### Search among crystals with the fluorite structure for a set volume per atom

Which of these 9 crystals with the fluorite structure has a volume per atom of 30.5 Å³, within 0.7 Å³? We calculate the volume per atom one candidate at a time, using PBE in the unnamed code.

For every candidate, the mean atomic mass is known in advance. It is given below.

\begin{tabular}{lr}
\hline
candidate & mean atomic mass (u) \\
\hline
PbS2 & 90.44 \\
PbO2 & 79.73 \\
MoTe2 & 117.05 \\
PbSe2 & 121.71 \\
ZnF2 & 34.46 \\
PdRe2 & 159.61 \\
CuI2 & 105.78 \\
NaNb2 & 69.60 \\
ZrB2 & 37.61 \\
\hline
\end{tabular}

For crystals with the fluorite structure, earlier results show a trend: those with a higher mean atomic mass mostly have a larger volume per atom. The search uses this.

Run 1 is ZnF2. The volume per atom comes out at 10.9 Å³. Too low, so we look for a higher mean atomic mass. PbSe2 has 121.71 u. It gives 30.1 Å³. The target was 30.5 Å³. This crystal meets it, so the search stops.